Progress on finding the biaxial strain in the (11-20) plane that gives MgZn2CdO4 (R3m) the wanted band gap

For MgZn2CdO4 (R3m) we set out to find the biaxial strain in the (11-20) plane at which its band gap reaches 0.424 eV, within 0.005 eV, by calculation with PBEsol in VASP 6.6.1. Our runs are restricted to 0, +0.75, +1.5 and +2.25 %, which means any answer must come from among these points.

A first run at 0 % yielded 0.483 eV. After the first run, made at an extreme of the range, came out too high, the direction of the search was fixed, and the following run at +1.5 % produced 0.423 eV. Since this is within the tolerance, the search was complete. An interpolation between the runs puts the setting for exactly 0.424 eV at roughly +1.475 %.